Calculations with PBEsol in VASP serve to locate the biaxial strain in the (001) plane at which AlGaAg2Se4 (I-4) reaches a mean nearest-neighbour distance of 2.451 Å, within 0.001 Å. The available settings were limited to -1.6, -0.8, 0, +0.8 and +1.6 %.

With the setting at +0.8 %, the first result is 2.462 Å.

It is known that stretching a crystal usually moves its atoms apart. With the current value too high, this points to -0.8 %, and the result there is 2.455 Å.

A straight line through the last two runs reaches the target at about -1.71 %. The nearest available setting is -1.6 %, which gives 2.451 Å.

This is within the tolerance, and the search ends after three runs.

The complete set of runs, in the order in which they were made, is given in the table below.

| strain (%) | mean nearest-neighbour distance (Å) |
|---|---|
| 0.8 | 2.462 |
| -0.8 | 2.455 |
| -1.6 | 2.451 |